# RbCl (rock salt): share of Rb replaced by Ag required for a target mean nearest-neighbour distance

The share of Rb replaced by Ag is sought at which RbCl (rock salt) has a mean nearest-neighbour distance of 3.17 Å, within 0.03 Å, using calculations with PBEsol in CP2K. No settings other than 0, 25, 50, 75 and 100 % were accessible to the calculations.

The search starts at 75 %, which gives 2.88 Å. With the value too low and only one run so far, a second run at 50 % is needed. It yields 3.01 Å.

By a linear estimate from the last two runs, the target lies at about 19 %. The nearest setting, 25 %, yields 3.16 Å. This is close enough to the target, and three runs suffice.